### A numerical search through crystals of space group Cm for a wanted effective electron mass

Which of 11 crystals of space group Cm has an effective electron mass of 0.16 mₑ, within 0.01 mₑ? I calculate the effective electron mass candidate by candidate with mBJ in VASP. The geometries had been relaxed with PBEsol before I ran these calculations.

Before starting, I collect the known minimum direct gap of each candidate from earlier calculations in a table.

| candidate | minimum direct gap (eV) |
|---|---|
| Zn3HgS4 | 2.5 |
| BaZr2PbO6 | 4.6 |
| Zn3HgTe4 | 1.5 |
| Al4Ga2Sb3As3 | 1.1 |
| ScGa3O6 | 5.0 |
| AlGa2InSb4 | 0.6 |
| Al7GaN8 | 5.0 |
| Mg2Al3GaO8 | 5.5 |
| In2SiGeO7 | 4.8 |
| AlIn2As3 | 1.2 |
| MgZnO2 | 3.8 |

Among crystals of space group Cm, a larger minimum direct gap has mostly gone with a larger effective electron mass in earlier results. I let this guide my choice. For the first candidate, MgZnO2, the result is 0.40 mₑ. The value is above the target. I move to Zn3HgTe4, whose minimum direct gap is smaller (1.5 eV), and obtain 0.16 mₑ. This is the crystal sought. The search is complete.